The question is at which share of Ga replaced by Al the volume per atom of ScGa3O6 (Cm) reaches 9.9 Å³, within 0.1 Å³. I answered it with MACE-MPA-0 calculations in MACE 0.3.16. Keep in mind that I can only compute at 0, 33.3, 66.7 and 100 %.

First I tried 66.7 %. That gives 10.2 Å³. The value is above the target, and with a single point I can't tell the direction, so I tried 0 % next, which gives 10.9 Å³. From a linear estimate on the last two runs, the target should be at about 95 %. I went with 100 %, the nearest option, and it gives 9.9 Å³. Since this is within the tolerance, I ended the search here.